The question is which biaxial strain in the (010) plane brings the Fermi velocity of WMoN2 (Pmm2) to 5.689 ×10⁵ m/s, within 0.009 ×10⁵ m/s. It is answered by LDA calculations carried out with Quantum ESPRESSO 7.5. Runs are available at -1, -0.5, 0, +0.5 and +1 % and at no intermediate or further settings.

A first run at 0 % results in 5.736 ×10⁵ m/s. The first value exceeds the target. To find which way to go, -0.5 % is tried next, which gives 5.783 ×10⁵ m/s. The straight line through the two most recent results crosses the target at about +0.50 %. At +0.5 %, the nearest setting available, the result is 5.693 ×10⁵ m/s. This meets the target within the tolerance. The search stops here, with three runs made in total.

All runs described above are summarised in the following table in chronological order.

\begin{tabular}{lr}
\hline
strain (\%) & mean Fermi velocity (×10⁵ m/s) \\
\hline
0 & 5.736 \\
-0.5 & 5.783 \\
0.5 & 5.693 \\
\hline
\end{tabular}